**Setting the lattice parameter c of La2ScAlO6 (P4/mmm) through the pressure**

Take La2ScAlO6 (P4/mmm). We change its pressure until the lattice parameter c is 7.6307 Å, within 0.0030 Å. The calculations are LDA, done in VASP. The catch is that runs exist for 0, 1.5, 3 and 4.5 GPa and for nothing in between.

The search begins at 0 GPa, which gives 7.6643 Å. Right now we are too high. From physics, pressure usually shortens the lattice parameters. So the next run should use 1.5 GPa. That run gives 7.6463 Å. From a straight line through the last two runs, the target sits at roughly 2.8 GPa. Running at 3 GPa, the closest option, gives 7.6287 Å. This meets the target 7.6307 Å within the tolerance. No more runs are needed.